We search 15 crystals of space group P4/mmm for one with a Fermi velocity of 2.3 ×10⁵ m/s to within 0.4 ×10⁵ m/s, computing each candidate in turn with SCAN in GPAW 26.7.0. These calculations start from structures relaxed with PBEsol.

The table lists each candidate with its known mean atomic mass.

```
candidate	mean atomic mass (u)
AlRh2Ir	106.26
RuMoN2	56.26
Ga2FeAu	98.07
TaAu	188.96
NiCu	61.12
CuAu	130.26
TiGa	58.80
AgAu	152.42
Ti2AlRu	55.95
TaAl	103.97
Ga2FePt	97.59
AlIrMo2	102.78
Fe2CoPd	69.26
TeSe	103.29
CuIr	127.88
```

Among crystals of space group P4/mmm, previous calculations indicate that those with a higher mean atomic mass tend to have a higher Fermi velocity. The search uses this trend.

We start with AgAu, which gives 12.6 ×10⁵ m/s. Too high: the next candidate needs a lower mean atomic mass. Ti2AlRu, at 55.95 u, yields 2.4 ×10⁵ m/s. No further candidates need to be examined, since this crystal meets the tolerance.